# Adjustment of share of Ru replaced by Os to obtain a given density in Ru4GeSn3 (R3)

For Ru4GeSn3 (R3), the share of Ru replaced by Os is sought at which the density equals 12.26 g/cm³, with a tolerance of 0.20 g/cm³. The values are obtained from calculations with PBEsol in Quantum ESPRESSO. Only the settings 0, 25, 50, 75 and 100 % are accessible to calculation.

The starting point is 75 %, which gives 13.87 g/cm³. As the value is too high and the direction of change is not yet known, a second run at 50 % is performed, with a result of 12.82 g/cm³.

According to a linear estimate from the last two runs, the target lies at about 37 %. The calculation is carried out at 25 %, the nearest available setting, and produces 11.75 g/cm³. Between the neighbouring settings 25 % and 50 % the computed value passes through the target of 12.26 g/cm³, but neither calculation comes within the tolerance. The best available result is that of 25 %, at 11.75 g/cm³, while a linear estimate between the two places the target near 37 %.